Determination of the strain along [0001] under uniaxial stress that yields a prescribed volume per atom in CoPd (R-3m)

For CoPd (R-3m), the strain along [0001] under uniaxial stress giving a volume per atom of 13.367 Å³ within 0.007 Å³ is searched for, using MACE-MPA-0 as implemented in MACE. The settings considered here are restricted to -1.5, -1, -0.5 and 0 %.

A first calculation at 0 % gives 13.457 Å³.

It is known that stretching a crystal usually gives it more volume. With the current value too high, the calculation was therefore repeated at -1 %, which yielded 13.386 Å³.

A linear estimate from the last two runs places the target near -1.27 %. The closest setting available is -1.5 %, and it yields 13.353 Å³.

Between the neighbouring settings -1.5 % and -1 %, the computed values pass the target of 13.367 Å³, but neither is within the tolerance. The smallest deviation is found for -1.5 %, at 13.353 Å³. Interpolating linearly between the two gives an estimate of about -1.29 % for the target.